Using UPET with PET-OMAD-S, candidates from 12 crystals of space group Cm that contain phosphorus are calculated one by one until the longitudinal speed of sound matches 3.914 km/s within 0.070 km/s. Before starting, look at the volume per atom of the candidates, which earlier calculations provide:

| candidate | volume per atom (Å³) |
|---|---|
| Al3Ga3Sb2P4 | 22.7 |
| Ga3SbAsP | 23.5 |
| Ga3In3SbAs2P3 | 24.9 |
| Al3SbAsP | 23.9 |
| NbAsP | 16.7 |
| In8AsP7 | 25.9 |
| Al8AsP7 | 21.3 |
| Al2In4Sb2AsP3 | 26.6 |
| AlGaSbP | 24.2 |
| Cd2Sn2AsP3 | 25.8 |
| Al4SbAsP2 | 23.0 |
| In3SbAsP | 29.1 |

Among crystals of space group Cm that contain phosphorus, earlier results show that a larger volume per atom mostly goes with a lower longitudinal speed of sound. We use this to choose the next candidate. The search begins with Al2In4Sb2AsP3, whose longitudinal speed of sound is 4.398 km/s. Since the result is too high, we pick a crystal with a larger volume per atom, namely In3SbAsP (29.1 Å³), and get 3.942 km/s. Here the search ends, since this is the crystal we wanted.